**Screening of crystals of space group R3m for a chosen band gap**

To find which of 11 crystals of space group R3m has a band gap of 2.201 eV within 0.200 eV, I calculated the candidates one by one using GPAW at the HSE06@PBE level. Before these calculations, I relaxed the crystal structures with r2SCAN.

The search draws on the known mean atomic mass of each candidate, given in this table.

| candidate | mean atomic mass (u) |
|---|---|
| NaNO3 | 17.0 |
| Al2O3 | 20.4 |
| LiNO3 | 13.8 |
| KNO3 | 20.2 |
| SrHfO2 | 74.5 |
| InAlN2 | 42.5 |
| Al2AsP | 40.0 |
| MgCdSe2 | 73.7 |
| Y2ZnP2Br2 | 66.4 |
| ZrSnPb2O6 | 72.0 |
| K4MgAsP | 40.9 |

For crystals of space group R3m, earlier results indicate that the band gap is mostly smaller where the mean atomic mass is higher. I chose the candidates accordingly. A first calculation for SrHfO2 gave 0.926 eV. The value was too low. Y2ZnP2Br2 has a lower mean atomic mass (66.4 u) and gave 0.893 eV. The result for Y2ZnP2Br2 moved away from the target, against the rule of thumb, so the mean atomic mass is not all that counts. To bring the value up, I chose InAlN2, whose mean atomic mass is lower at 42.5 u. Its result was 1.905 eV. A straight line through the last two results put the target at a mean atomic mass of about 35.5 u. Of the remaining candidates, Al2AsP came nearest (40.0 u) and gave 2.065 eV. Its value matches the target of 2.201 eV within the tolerance, so this is the crystal I was looking for.